Locating a target density within crystals of three elements

Objective: identify which of 14 crystals of three elements has a density of 3.355 g/cm³, within 0.200 g/cm³. The density is calculated for one candidate at a time with rVV10 in the unnamed code.

Each candidate is listed with its mean atomic mass, which does not need to be calculated.

| candidate | mean atomic mass (u) |
|---|---|
| InB2N3 (R32) | 29.74 |
| H12C11S (P-1) | 7.34 |
| CrMoSe6 (Pm) | 77.72 |
| ZnPbSe2 (P6_3mc) | 107.63 |
| NbSnTe4 (P3m1) | 120.34 |
| Pb2SeS (P4mm) | 131.36 |
| TaPtTe4 (P2/m) | 147.74 |
| TiPtSi2 (Pmn2_1) | 74.78 |
| WMoSe4 (P-6m2) | 99.28 |
| GeSn5C4 (P3m1) | 71.42 |
| NbTeS (P-6m2) | 84.19 |
| ReWS4 (P-6m2) | 83.05 |
| Ga2TeSe (Pm) | 86.50 |
| W4Te5S3 (P3m1) | 122.46 |

The choice is guided by earlier results for crystals of three elements: in these, the density is mostly higher where the mean atomic mass is higher. Run 1, NbSnTe4: 6.400 g/cm³. Above target. Selecting a lower mean atomic mass: GeSn5C4, mean atomic mass 71.42 u, result 6.217 g/cm³. The value is too high. InB2N3, with its lower mean atomic mass of 29.74 u, is calculated next and yields 3.461 g/cm³. The search is complete: the crystal sought has been identified after three runs.